For TiTaN2 (P4/mmm), the biaxial strain in the (001) plane is varied until the volume per atom comes to 10.46 Å³ within 0.03 Å³. Method: PBEsol, program: VASP 6.6.1. Runs are possible only at the following settings: 0, +1, +2 and +3 %.

At 0 %, 9.95 Å³ is obtained. The value so far is too low. Since stretching a crystal usually gives it more volume, the next setting was taken on the side this indicates: +2 %, which gave 10.29 Å³. A straight line through the last two runs reaches the target at about +3.0 %. The nearest available setting, +3 %, gives 10.46 Å³. The result lies within the tolerance of the target, so the search was ended after three runs.